Which of 10 films that contain magnesium has a surface energy of 2.16 J/m², within 0.06 J/m²? The surface energy is calculated with r2SCAN in the unnamed code, one candidate at a time.

From earlier calculations, the candidates have the following mean nearest-neighbour distances.

| candidate | crystal structure | film | mean nearest-neighbour distance (Å) |
|---|---|---|---|
| MgS2(11-20) | R-3m | 15.9 Å | 2.24 |
| MgCd2O3(11-20) | P3m1 | 7.0 Å | 2.02 |
| BaMg2As2(11-20) | P-3m1 | 8.9 Å | 2.75 |
| Mg2ZnCdSe4(100) | I-42m | 14.8 Å | 2.46 |
| Mg2CdO3(10-10) | P-3m1 | 8.1 Å | 1.99 |
| Mg4SiGe(101) | P4/mmm | 10.9 Å | 2.71 |
| Mg6Se5S(010) | C2/m | 5.7 Å | 2.62 |
| MgTiO3(0001) | R-3 | 9.4 Å | 1.85 |
| Mg2Sc6O(111) | Fm-3m | 15.6 Å | 2.44 |
| Mg2Cd2HgTeSe4(100) | C2 | 9.7 Å | 2.57 |

For films that contain magnesium, earlier results link a larger mean nearest-neighbour distance mostly to a lower surface energy. The next candidate is picked accordingly.

First: BaMg2As2(11-20), giving 0.74 J/m². Too low. Next is MgCd2O3(11-20), whose mean nearest-neighbour distance is smaller (2.02 Å). Result: 0.96 J/m². Below the target, so a smaller mean nearest-neighbour distance is needed: MgTiO3(0001), at 1.85 Å, gives 2.13 J/m². This is the crystal sought. The search took three runs.